Target band gap of GaIn2As2P (P-4m2): scan in biaxial strain in the (001) plane

At which biaxial strain in the (001) plane does GaIn2As2P (P-4m2) reach a band gap of 0.490 eV, within 0.005 eV? This is determined by calculations with r2SCAN in GPAW 26.7.0. Structure relaxation was carried out with PBEsol prior to the calculations reported here. Runs exist for -1, 0, +1 and +2 % only. Other settings are not covered.

Run 1: -1 %, result 0.581 eV.
The search started at an end of the setting range. That run gave a value above the target, so the remaining candidates all lie on one side of it. 0 % is next and gives 0.557 eV.
Fitting a straight line to the last two results puts the target near +2.8 %. The run at +2 %, the closest available setting, gives 0.487 eV.
That lies within the tolerance, so no further runs are made.